Calculations with PBE in VASP were made to find at which biaxial strain in the (001) plane the density of Ti2AlGa (Pmmm) would come to 5.094 g/cm³, with a tolerance of 0.010 g/cm³. Only the settings -2, -1, 0, +1 and +2 % were open to calculation.

A first run was made at 0 %. It gave 5.008 g/cm³. The current result was too low. As stretching a crystal usually lowers its density, the setting was moved to -2 %, where the value came out at 5.121 g/cm³.

Because the target fell between the results obtained at -2 % and 0 %, the following run was made at -1 %. It gave 5.069 g/cm³. No setting met the tolerance. The target of 5.094 g/cm³ fell between the results for the adjacent settings -2 % and -1 %, of which -1 % came closer with 5.069 g/cm³. Linear interpolation placed the target at about -1.5 %.